This search goes through 8 crystals of space group R32 to find one with a band gap of 2.578 eV, within 0.100 eV. The band gap is calculated with G0W0@PBE in VASP 6.6.1, one candidate at a time. The structures used here were relaxed beforehand with a different method, r2SCAN.

The following table shows the mean atomic mass of each candidate, known in advance.

| candidate | mean atomic mass (u) |
|---|---|
| ZrAl2PbO6 | 45 |
| YAlO3 | 33 |
| LaSc2SbO6 | 45 |
| CaHfAl2O6 | 37 |
| CaTiAl2O6 | 24 |
| SrTiAl2O6 | 29 |
| Sc2ZrPbO6 | 48 |
| La2ZrPbO6 | 67 |

For crystals of space group R32, earlier results show a common pattern: when the mean atomic mass is higher, the band gap is mostly smaller. Let's use that to pick candidates. As a first try, CaHfAl2O6 gives 5.686 eV. The value lies above the target. A crystal with a higher mean atomic mass is therefore next: Sc2ZrPbO6, whose mean atomic mass is 48 u. It gives 3.374 eV. That is too high, so next is a crystal with a higher mean atomic mass: La2ZrPbO6, at 67 u. It gives 2.514 eV. This crystal matches the target, which ends the search after three runs.